Runs with r2SCAN in VASP 6.6.1 were carried out on BiSbS3 (single layer) to find the strain along the line at right angles to a shortest lattice vector under uniaxial stress that gives a band gap of 1.103 eV, within 0.001 eV. The runs are limited to -1.5, -0.75, 0, +0.75 and +1.5 %, and no other settings can be calculated.

A first run was made at 0 %, giving 1.098 eV. This value is too low, and from a single run the direction of the correction cannot be told, so a second run was made at +1.5 %. It gave 0.994 eV.

The next run was made on the other side, at -0.75 %, because the last step had gone the wrong way. It gave 1.103 eV. The search was completed after three runs: -0.75 % gives 1.103 eV, which meets the target.